# Searching sheets that contain tellurium for a chosen interlayer binding energy

Among 10 sheets that contain tellurium, one with an interlayer binding energy of 0.219 J/m² within 0.006 J/m² is the goal. We compute the interlayer binding energy candidate by candidate with rev-vdW-DF2 in VASP 6.6.1.

The table below collects the layer spacing of every candidate, taken from earlier calculations.

```
candidate	form	layer spacing (Å)
CdSiTe2Se	turned 180°, Te over Te	10.9211
GeSb2Te3S	parallel, Te over Te	14.5208
SnBiSbTe4	parallel, Te over a deeper Te	13.9618
PtTe	parallel, Te over Te	7.5327
Bi2Te2Se	parallel, Te over Se	11.1552
Ga2TeSe	parallel, Te over Ga	8.2418
NbTeSe	turned 180°, Se over Nb	6.7293
MoTe2	parallel, Te over a hollow	7.0440
Sc2GeTe2Se2	parallel, Se over Ge	14.0335
PbSb2Te4	parallel, Te over Sb	14.3478
```

The choice follows a trend from earlier results for sheets that contain tellurium: those with a larger layer spacing mostly have a lower interlayer binding energy. The search starts with MoTe2, whose interlayer binding energy comes out at 0.357 J/m². Too high, so we pick a crystal with a larger layer spacing. The choice is SnBiSbTe4, at 13.9618 Å, which gives 0.346 J/m². That is too high, so the next candidate has a larger layer spacing: PbSb2Te4, at 14.3478 Å. It gives 0.306 J/m². Since the value is too high, the search moves to GeSb2Te3S, whose layer spacing is larger at 14.5208 Å. Its result is 0.202 J/m². This search ends without success. Judging by the guiding rule and the results to date, the wanted crystal should show a layer spacing from 14.3478 Å to 14.5208 Å. The candidates not yet tried all lie outside that interval. The closest value comes from GeSb2Te3S: 0.202 J/m².